Which of 17 crystals that contain copper has a Debye temperature of 385.50 K, to within 10.00 K? The Debye temperature is calculated with PBEsol in SIESTA, one candidate at a time.

We start from the following table, which gives the known mean atomic mass of each candidate.

| candidate | structure | mean atomic mass (u) |
|---|---|---|
| Al2Cu | antifluorite | 39.2 |
| NbCu3Te3Se | R3m | 93.2 |
| TiCoCu2 | Pmmm | 58.5 |
| Al3Cu | Cmmm | 36.1 |
| TiAlCoCu | P4mm | 49.3 |
| Cu3IO | Pm-3m | 66.7 |
| HfInCu2 | Heusler | 105.1 |
| Al2Cu | I4/mcm | 39.2 |
| InCuSeS | P3m1 | 72.3 |
| AlCuAg | Imm2 | 66.1 |
| Ga2CuAgSe4 | I-4 | 78.3 |
| Al2CuRu | P4/mmm | 54.6 |
| CdCu5 | P6/mmm | 71.7 |
| LiCuPd | Imma | 59.0 |
| TiAlCu | P3m1 | 46.1 |
| ZnInCdCuS4 | I-4 | 60.5 |
| Cu3Ge | Cu3Au type | 65.8 |

Previous results for crystals that contain copper suggest that a higher mean atomic mass generally accompanies a lower Debye temperature. The choice of candidate is guided by this.

The first candidate is NbCu3Te3Se, whose Debye temperature comes out at 213.24 K. To bring the value up, we move to Cu3Ge, whose mean atomic mass of 65.8 u is lower. Its result is 341.36 K. A straight line through the last two results puts the target at a mean atomic mass of about 56.4 u. Of the candidates left, Al2CuRu (54.6 u) comes nearest, and it gives 510.84 K. The straight line through the last pair of results reaches the target at a mean atomic mass of about 62.9 u. We therefore take ZnInCdCuS4, whose mean atomic mass is 60.5 u, and find 272.90 K. From a linear estimate, a mean atomic mass of about 57.7 u should hit the target. Of the remaining crystals, TiCoCu2 is closest at 58.5 u, and its result is 383.13 K. This is the crystal that meets the target of 385.50 K, and we stop after five runs.